# Tuning the lattice parameter a of TiC (rock salt) by pressure

We look for the pressure at which the lattice parameter a of TiC (rock salt) reaches 4.243 Å, within 0.002 Å, using GFN1-xTB in tblite 0.8.0. The available settings are 0, 2.5, 5 and 7.5 GPa, and runs are limited to these.

We start at 5 GPa and obtain 4.254 Å. Next comes 7.5 GPa, chosen because pressure usually shortens the lattice parameters and the value so far is too high. This run gives 4.243 Å. That is close enough to the target of 4.243 Å, and the search stops here.